This section searches 12 crystals that contain sulfur for a band gap of 7.15 eV, within 0.10 eV. Calculations are done individually with GPAW 26.7.0, using PBE. The crystal structures had been relaxed with PBEsol before these calculations. The following table lists the candidates with their mean atomic masses, which are known beforehand.

```
candidate         mean atomic mass (u)
InAgS2 (I-42d)                   71.70
Mg3ZnSeS3 (Pmm2)                 39.18
Pb4TeSe2S (P4mm)                143.30
SiSnS3 (R3c)                     48.59
BeSO4 (I-4)                      17.51
SnPbSO2 (P4/mmm)                 77.99
Be2HgSeS2 (Imm2)                 60.28
Hg4TeSe2S (P3m1)                140.00
CdSn2PbS4 (C2/m)                 85.66
Pb2TeS (P4/mmm)                 143.51
NbVS4 (Cmmm)                     45.35
Cd3TeSeS (Cm)                    95.98
```

Among crystals that contain sulfur, a higher mean atomic mass has mostly been found together with a smaller band gap in earlier results. This trend is used to select candidates.

The search starts with SnPbSO2, which gives 0.00 eV. Below target. Next is BeSO4, with a lower mean atomic mass (17.51 u). Result: 7.11 eV. The result matches the target, which identifies this crystal as the one sought and ends the search.